This entry looks for the share of Se replaced by S at which ThSeO (P4/nmm) has a band gap of 0.57 eV, within 0.02 eV. The runs use PBEsol in the unnamed code. Runs are available only at 0, 25, 50, 75 and 100 %.

Starting at 50 % gives a value of 0.74 eV. This is too high. One run does not show which way to go, so a second run is made at 25 %. It gives 0.66 eV. The last change moved the value the right way. Going further, to 0 %, gives 0.58 eV. That is within the allowed distance from 0.57 eV. The search is complete.

The following table collects the runs discussed above, from first to last.

\begin{tabular}{lr}
\hline
share replaced (\%) & band gap (eV) \\
\hline
50 & 0.74 \\
25 & 0.66 \\
0 & 0.58 \\
\hline
\end{tabular}